Setting the density of Ni3Cu3Sn2 (Amm2) by variation of biaxial strain in the (001) plane

The aim was to find the biaxial strain in the (001) plane at which the density of Ni3Cu3Sn2 (Amm2) reached 9.40 g/cm³, within 0.01 g/cm³. This was determined by calculations with PBE in VASP. Runs were possible only at the following settings: -4.5, -3, -1.5 and 0 %.

A first calculation was carried out at 0 % and gave 9.13 g/cm³. The current value was too low, and because stretching a crystal usually lowers its density, the search turned to the side this implied. At -1.5 % the result was 9.25 g/cm³. The last two results, joined by a straight line, pointed to roughly -3.4 %. Since -3 % was the nearest available setting, the run was made there, giving 9.35 g/cm³. The direction of the last step was correct, but the target had not yet been reached. A run at -4.5 % gave 9.40 g/cm³. As this was within the tolerance, the search stopped at that point.